Here the mean nearest-neighbour distance of LaNi2Si3 (P6/mmm) should come out at 2.518 Å, within 0.001 Å. The unknown is the biaxial strain in the (0001) plane. We search for it with PET-OMAD-S runs in UPET. The available settings are 0, +0.8, +1.6 and +2.4 %. No others can be run.

We start at 0 %. The result is 2.514 Å. So far the value is too low. Since stretching a crystal usually moves its atoms apart, the search moves to +0.8 %. The result is 2.518 Å. This is within the tolerance, so the search ends.